The question is at which strain along [001] under uniaxial stress the mean nearest-neighbour distance of MnNi6Pt (Fm-3m) reaches 2.4989 Å, within 0.0010 Å. I answer it with PBEsol calculations in VASP. My runs are limited to 0, +0.75, +1.5 and +2.25 %.

My first setting was 0 %, which gives 2.5192 Å.

The first run was at the end of the setting range, and its value was too high. With only one direction left, I moved to +1.5 %, which gave 2.5058 Å.

A linear estimate from the last two points puts the target near +2.27 %. I ran the closest setting, +2.25 %, and got 2.4994 Å.

That is within tolerance, so I stopped there.